**Searching among crystals that contain titanium for a crystal with a set Drude plasma energy**

I search 10 crystals that contain titanium for a Drude plasma energy of 4.69 eV, within 0.08 eV, calculating each candidate in turn with r2SCAN in the unnamed plane-wave code. The geometries come from a prior relaxation carried out with PBEsol. I list below the known Fermi velocity of the candidates, as obtained in earlier calculations.

| candidate | mean Fermi velocity (×10⁵ m/s) |
|---|---|
| Ti2CuRh (P4mm) | 2.8 |
| HfTiN2 (R3m) | 5.1 |
| TiAlCoRh (P4mm) | 2.9 |
| TiAlCoPt (P4mm) | 3.2 |
| TiH2 (fluorite) | 2.0 |
| TiGa (CsCl type) | 3.0 |
| TiMoGe (R3m) | 1.9 |
| TiAlRhIr (P4mm) | 3.3 |
| TiTaIr2 (P4/mmm) | 4.6 |
| TiGaAgRu (I-4m2) | 4.0 |

I choose the next candidate using a trend seen earlier for crystals that contain titanium: where the Fermi velocity is higher, the Drude plasma energy is mostly higher as well.

First I calculate TiAlCoRh and get 3.39 eV.

The result is below the target. Next is TiGaAgRu, with a higher Fermi velocity of 4.0 ×10⁵ m/s, which gives 4.67 eV.

With this crystal the search is complete after two runs.